Adjusting biaxial strain in the (100) plane to reach a target strain normal to the plane in Hf2TiNbO8 (Pmmm)

The aim is to find the biaxial strain in the (100) plane that brings the strain normal to the plane of Hf2TiNbO8 (Pmmm) to −0.8 %, within a tolerance of 0.2 %. The calculations are carried out with PBEsol in VASP 6.6.1. Only the settings -2.4, -1.2, +1.2 and +2.4 % were available for the calculations.

The first run, at −1.2 %, gave 0.9 %. It is known that a crystal that is stretched in a plane usually gets thinner across it. As the present value is too high, the search moved to +2.4 %, which gave −1.6 %. A linear estimate from the last two results places the target near +1.2 %. The run at +1.2 %, the closest setting available, gave −0.9 %. The target is thus met within the tolerance, and the search concludes.

The runs described above are listed below in the order in which they were carried out.

```
strain (%)	normal strain (%)
-1.2	0.9
2.4	-1.6
1.2	-0.9
```